I looked for a crystal among 13 crystals of three elements whose effective hole mass is 1.37 mₑ to within 0.03 mₑ, computing one at a time with PBEsol in Elk. The crystal structures used here were relaxed with r2SCAN first.

Each candidate's minimum direct gap, from earlier calculations:

| candidate | minimum direct gap (eV) |
|---|---|
| CsBaH3 (cubic perovskite) | 1.97 |
| TaRuAs (half-Heusler) | 0.88 |
| AlInP2 (P3m1) | 1.50 |
| YTaO4 (P-4m2) | 2.82 |
| KAgI2 (P-3m1) | 2.21 |
| InAlSb2 (P3m1) | 0.30 |
| ScPdP (half-Heusler) | 1.03 |
| NbRuBi (half-Heusler) | 1.47 |
| CsCaH3 (cubic perovskite) | 2.94 |
| ZrIrSb (half-Heusler) | 1.62 |
| ScPdAs (half-Heusler) | 0.48 |
| Ca2SO (P4/mmm) | 2.23 |
| TiIrSb (half-Heusler) | 1.70 |

For crystals of three elements, previous calculations show minimum direct gap and effective hole mass mostly rising together: a larger minimum direct gap, a larger effective hole mass. The choice follows from that.

1. The first candidate is TiIrSb, with an effective hole mass of 0.57 mₑ.
2. As the value fell short of the target, YTaO4, whose minimum direct gap is larger at 2.82 eV, was calculated next and gave 1.36 mₑ.

That is the one, so no further candidates need to be checked.